The uniaxial stress of Ti2NbSi6 (C222) should come to −5.2 GPa, within 0.5 GPa. Runs with PBE in VASP 6.6.1 search for the strain along [010] under uniaxial stress that gives it. The only available settings are -1.5, -0.75, +0.75 and +1.5 %.

The first run, at +1.5 %, gives 4.6 GPa.

The value so far is too high. Since more stretching needs more tensile stress, the next run uses +0.75 %, which gives 2.4 GPa.

A straight line through the last two runs reaches the target at about −1.84 %. The nearest available setting, −1.5 %, gives −5.2 GPa.

The target, −5.2 GPa, is reached within tolerance, so the search ends here after three runs.